Selection among crystals that contain iodine by Debye temperature

The question is which of 8 crystals that contain iodine has a Debye temperature of 406.94 K, within 4.00 K. The Debye temperature is calculated for one candidate at a time with PBEsol in GPAW 26.7.0. The table below lists one value per candidate. That value is the mean nearest-neighbour distance, taken from earlier calculations.

```
candidate                  mean nearest-neighbour distance (Å)
TaCu3As2I2 (Cmm2)                                        2.453
FePI (Pmn2_1)                                            2.352
CsPbI2Cl (Pmmm)                                          3.209
LiAuI2 (R3m)                                             2.752
CsSnI2Cl (Pmmm)                                          3.160
RbGeI3 (cubic perovskite)                                3.168
CsSrI3 (cubic perovskite)                                3.433
CsGeI2F (P4/mmm)                                         2.835
```

The choice of candidate follows a rule for crystals that contain iodine. In earlier results, a larger mean nearest-neighbour distance mostly came with a lower Debye temperature.

Candidate one is CsSnI2Cl. The calculated value is 125.26 K.

The value is too low. The search moves to a smaller mean nearest-neighbour distance. For TaCu3As2I2, with 2.453 Å, the result is 195.12 K.

This is below the target. The next candidate should have a smaller mean nearest-neighbour distance. The choice is FePI (2.352 Å), which gives 404.30 K.

This is the crystal sought. The search stops after three runs.